My target is a volume per atom of 16.67 Å³ for La2O3 (P-3m1), with a tolerance of 0.03 Å³. I vary the biaxial strain in the (10-10) plane and calculate each setting with PET-MAD-S 1.6 in UPET 0.3.1. For this question I am limited to the settings -2.4, -1.2, 0, +1.2 and +2.4 %, and I cannot place runs between them.

My first calculation was at 0 %. The result is 16.30 Å³. The value so far was too low. Since stretching a crystal usually gives it more volume, I moved to +1.2 %, on the side this points to, and obtained 16.46 Å³.

Drawing a straight line through the last two results, I estimate the target at roughly +2.8 %. I ran the closest available setting, +2.4 %, and got 16.65 Å³. With 16.65 Å³ at +2.4 %, the target of 16.67 Å³ is met. In all I made three runs.